The aim of this search is an ionisation energy of 7.54 eV within 0.20 eV among 9 films that contain fluorine. The ionisation energy of each candidate was calculated individually with LDA in CP2K 2026.2. The structures used here are those obtained from an earlier relaxation with r2SCAN.

Earlier calculations provide the band gap for each candidate, as listed in the following table.

```
candidate      crystal structure                              film  band gap (eV)
RbSbF6(11-20)                R-3                             7.7 Å          5.138
LaSeF(11-20)            P6_3/mmc                             6.3 Å          1.816
Cs2SiF6(110)               Fm-3m                             6.3 Å          6.420
ScOF(010)                 P2_1/c                             5.1 Å          2.814
NaMgF3(001)                 Pnma                             5.4 Å          5.457
GaInF6(11-20)                R-3                            12.9 Å          2.991
Cs3AlF6(110)               Fm-3m                            13.0 Å          4.860
KHF2(100)                 I4/mcm                            14.0 Å          6.830
Si2Ge2F(0001)                  –  13 Å, H-capped, F at the surface          0.520
```

Among films that contain fluorine, a larger band gap has mostly gone with a higher ionisation energy in earlier results, and I chose candidates accordingly. The ionisation energy of GaInF6(11-20), the first candidate, is 10.03 eV. Because this is too high, I picked Si2Ge2F(0001) next, with a smaller band gap (0.520 eV). The calculation yields 7.56 eV. That is within the tolerance of the target, and I stopped the search at this crystal.